The aim is to find, among 11 crystals of the WC type, one with a minimum optical phonon frequency of 119 cm⁻¹ within 20 cm⁻¹. Candidates are calculated one at a time with PET-MAD-S 1.6 in UPET.

For each candidate, previous calculations provide the mean nearest-neighbour distance, as shown below.

```
candidate  mean nearest-neighbour distance (Å)
MoC                                     2.1949
YZr                                     3.3353
WP                                      2.4588
WN                                      2.1872
CrN                                     2.0202
GaAg                                    2.8408
RuMo                                    2.6886
MoN                                     2.1818
AlIn                                    3.0836
ZrAl                                    2.9747
NbN                                     2.2373
```

Previous calculations on crystals of the WC type show a tendency for the minimum optical phonon frequency to be lower when the mean nearest-neighbour distance is larger, and this informs the selection. First, CrN is calculated, giving 388 cm⁻¹. Since the result is too high, RuMo is chosen next for its larger mean nearest-neighbour distance of 2.6886 Å. The result is 117 cm⁻¹. With the target at 119 cm⁻¹, this result is close enough, and the search concludes with this crystal.